### Screening crystals that contain selenium by volume per atom

Goal: a volume per atom of 24.7 Å³, within 0.2 Å³, among 12 crystals that contain selenium. Method: PBEsol+D3(BJ) in GPAW 26.7.0, applied to one candidate after another.

The mean atomic mass is available for all candidates:

```
candidate	structure	mean atomic mass (u)
ZnSe	wurtzite	72.18
Zn2SeS	P3m1	60.45
Zn2SeS	R3m	60.45
Ga8Te2Se3S3	P3m1	71.63
ZnCd3Se4	P-43m	89.81
Zn4TeSe3	P3m1	78.25
Mg2Cd4Te5Se	Pmm2	101.27
CdCu2GeSe4	I-42m	78.50
Hg4SeS3	P-43m	122.19
MgZnSe2	P-6m2	61.91
GaAgSe2	I-42d	83.88
Sb2Se3	R-3m	96.09
```

Earlier results on crystals that contain selenium help here. Where the mean atomic mass is higher, the volume per atom is mostly larger. The next candidate is chosen on this basis. First candidate: GaAgSe2, with a volume per atom of 23.7 Å³. We are below the target. We pick a crystal with a higher mean atomic mass. That is Sb2Se3, with 96.09 u, and it gives 24.7 Å³. This crystal is the one sought. The search took two runs.